On the choice of pressure that gives CaSnO3 (R-3) a desired change in volume per atom

The question here is at which pressure the change in volume per atom of CaSnO3 (R-3) reaches −6.031 %, within 0.300 %, and calculations with PET-MAD-S 1.6 in UPET are used to answer it. The calculations, however, can be carried out only at the settings 3, 6, 9 and 12 GPa, and the answer must therefore be sought among these values.

The search opens with a run at 6 GPa, which gives −4.120 %. This is too high, and since a single run does not show which way to go, a second run is made at 9 GPa. It gives −5.897 %. That is close enough to −6.031 %, so no further run is needed.